We look for the pressure that gives GaIn3 (Cmmm) a lattice parameter b of 4.816 Å, within 0.006 Å. Each run is an LDA calculation in SIESTA. Runs were possible at a fixed set of settings only. These were 0, 1, 2, 3 and 4 GPa.

A first calculation at 0 GPa gives 4.898 Å. It is known that pressure usually shortens the lattice parameters. With the value too high, the search turns to 2 GPa. The result there is 4.833 Å. We keep going the same way, to 3 GPa. That gives 4.804 Å. The search ends without a match. The target of 4.816 Å lies between the results for 2 GPa and 3 GPa, two neighbouring settings. Neither result is within the tolerance. The closest is 3 GPa, with 4.804 Å. A straight line between the two results reaches the target at about 2.6 GPa.